The task is to find the pressure at which CoPtW2 (Pmm2) has a volume per atom of 14.033 Å³, within 0.020 Å³. The runs use r2SCAN in VASP 6.6.1. Only the following settings are available: 0, 2, 4 and 8 GPa.

First run: 0 GPa, giving 14.212 Å³. Because pressure lowers the volume per atom and the current value is too high, the next setting to try is 4 GPa. This yields 14.034 Å³. The result is close enough to the target 14.033 Å³. No further run is needed.